Volume per atom of CdSe (wurtzite) as a function of share of Cd replaced by Hg

We determine, with Stillinger-Weber in LAMMPS 22 Jul 2025, the share of Cd replaced by Hg at which CdSe (wurtzite) attains a volume per atom of 27.91 Å³ to within 0.02 Å³. Calculations are available only at 0, 25, 50, 75 and 100 %.

We begin at 100 % and obtain 28.15 Å³. An end setting was tried first, and its result exceeded the target. Settings on one side are left, so 75 % is run next, yielding 28.03 Å³.

A straight line through the last two runs reaches the target at about 50 %. The nearest available setting, 50 %, gives 27.91 Å³. The result lies within tolerance, so the search stops after three runs.